I looked for the biaxial strain in the (0001) plane at which Ga2SeS (P6_3mc) has a band gap of 2.092 eV, allowing 0.007 eV either way, using HSE06@PBE in GPAW. For the structures themselves, I relied on an earlier relaxation with r2SCAN+D3(BJ). Please keep in mind that the runs are restricted to -1.5, -1, -0.5 and 0 %.

The calculation at 0 %, the first of the series, gave 2.053 eV.

-0.5 % was tried next, because the first run, made at the end of the range of settings, gave a value that was too low and left candidates on one side only. It gave 2.097 eV. As this is within the tolerance, no further runs were needed. The search took two runs in total.